For Na5In3O4 (Pmm2), we searched for the strain along [010] under uniaxial stress at which the uniaxial stress equals -0.322 GPa to within 0.030 GPa, using PBE as implemented in VASP 6.6.1. Runs could be performed only at -1, -0.5, +0.5 and +1 %.

Starting at +0.5 %, we obtain 0.162 GPa. At this point the value is too high. It is known that more stretching needs more tensile stress. Following this, we chose -1 %, which gives -0.337 GPa. That result lies within the tolerance, so the search stops after two runs.